At which strain along [11-20] under uniaxial stress does the transverse strain of Cd3HgS4 (P3m1) come to -0.35 %, within 0.07 %? Calculations with r2SCAN, performed in VASP, are used to answer this. Only the following settings can be evaluated: -2, -1, +1 and +2 %.

The first run, at -2 %, gives 0.72 %. At this stage the result is too high. It is known that a crystal that is stretched in one direction usually shrinks across it. The search therefore moves to -1 %, where the value is 0.36 %.

The linear estimate based on the last two runs is approximately +1.0 %. The closest setting that can be used is +1 %, and it yields -0.38 %. The result agrees with the target of -0.35 % within the tolerance, so no further runs are needed.